### Band gap across crystals of space group Pmmm: progress toward a match

We set out to find which of 11 crystals of space group Pmmm has a band gap of 4.82 eV, within 0.20 eV, calculating the band gap with HSE06@PBE in GPAW for one candidate at a time. Before these calculations, the crystal structures had been relaxed with PBEsol. The table below gives the mean atomic mass of each candidate, which was known before the search began.

```
candidate    mean atomic mass (u)
CsRbO2                      62.59
RbKBrF                      55.87
Hf2SiSnO8                   52.65
Pb8Te7S                    161.43
KPbIBrCl                    97.71
ZrGe3O8                     36.43
CsCdI2Br                   115.80
Mg3ZnF8                     24.19
Rb2SnPbIBr5                102.33
Mg3CdF8                     28.11
NaZnHI2                     68.64
```

Among crystals of space group Pmmm, a higher mean atomic mass has generally gone together with a smaller band gap in earlier results, so the search was steered accordingly.

1. The first candidate was RbKBrF, whose band gap came out as 5.82 eV.
2. That was higher than wanted, so the search continued with NaZnHI2, which has a higher mean atomic mass at 68.64 u. Its result was 1.19 eV.
3. A straight line through the last two results puts the target at a mean atomic mass of about 58.63 u. Of the remaining candidates, CsRbO2 comes nearest with 62.59 u, and it gave 3.48 eV.

Taken together, the results so far and the rule that guided the search place the wanted crystal at a mean atomic mass between 55.87 u and 62.59 u, yet none of the untried candidates falls in that range, so the search ends here without a match. The closest result was that of RbKBrF, at 5.82 eV.